The aim is to find the share of F replaced by H at which CaF2 (fluorite) has a band gap of 4.566 eV, to within 0.080 eV. Each run uses TM in VASP 6.6.1. Only the settings 0, 37.5, 50, 87.5 and 100 % can be computed.

At 87.5 %, the starting point, the result is 1.149 eV. The result lies below the target. To learn which way to move, a second run is made at 100 %. It gives 0.153 eV.

A straight line through the last two runs reaches the target at about 45 %. The nearest available setting is 50 %, which gives 4.605 eV. This is within the tolerance, and the search ends.